Goal for NaGaSi2O6 (C2/c): find the strain along [100] under uniaxial stress that gives a volume per atom of 10.61 Å³, to within 0.01 Å³. Runs are done in UPET at the PET-OMAD-S level. We can set up runs at 0, +0.75, +1.5 and +2.25 % and at no other setting.

Starting at +1.5 %, the calculation gives 10.66 Å³. Current value too high. As stretching a crystal usually gives it more volume, 0 % is the setting to try now. It gives 10.57 Å³.

Drawing a straight line through the two latest results points to roughly +0.67 %. At +0.75 %, the nearest setting, the value is 10.61 Å³. Target reached, and the search ends after three runs.